The target is an effective electron mass of 0.20 mₑ, within 0.01 mₑ. There are 11 crystals of space group I-4 that contain selenium to choose from. Candidates are calculated one by one, using r2SCAN in GPAW. The band gap of every candidate is known from earlier calculations. Here they are.

```
candidate,band gap (eV)
ZnCu2GeSe4,0.306
ZnIn2Se4,1.495
SiSnSe4,2.009
Ga4SiGeSe2,1.159
Cd5Te4Se,1.087
GaInCdSe4,1.654
Ga2CdSe4,1.950
NaAl2AgSe4,2.258
In2CdSe4,1.442
Ga4Ge2SeS,0.990
Al2CdSe4,2.660
```

Earlier results cover crystals of space group I-4 that contain selenium. In them, the effective electron mass is mostly larger where the band gap is larger. This helps decide which candidate to try.

1. First comes ZnIn2Se4. Its result is 0.15 mₑ.
2. This lies below the target. A larger band gap should help. GaInCdSe4 is taken next, with a band gap of 1.654 eV. The result is 0.15 mₑ.
3. The value is too low. The next crystal, Ga2CdSe4, has a larger band gap: 1.950 eV. It gives 0.17 mₑ.
4. Use a straight line through the two latest results. It suggests a band gap of about 2.394 eV. The nearest candidate left is NaAl2AgSe4, at 2.258 eV. It gives 0.20 mₑ.

This is the crystal we were looking for.